Finding the share of Ga replaced by Gd that gives Ga2O3 (R-3c) the wanted mean nearest-neighbour distance

We're searching for the share of Ga replaced by Gd that gives Ga2O3 (R-3c) a mean nearest-neighbour distance of 2.019 Å, plus or minus 0.020 Å, by running PBEsol in the unnamed code at several settings. Runs exist for 0, 25, 50, 75 and 100 %. Those are the only settings we can pick from.

We start at 75 % and get 2.096 Å. That's too high, but one run doesn't tell us which way to go, so we try 100 % next. It gives 2.262 Å. We moved away from the target, so the next run is on the other side, at 25 %, giving 1.970 Å. Somewhere between 25 % and 75 % the target must be reached, so we try 50 % next and get 2.012 Å. This result is within the tolerance, which ends the search. An interpolation between the runs puts an exact 2.019 Å at roughly 52.1 %.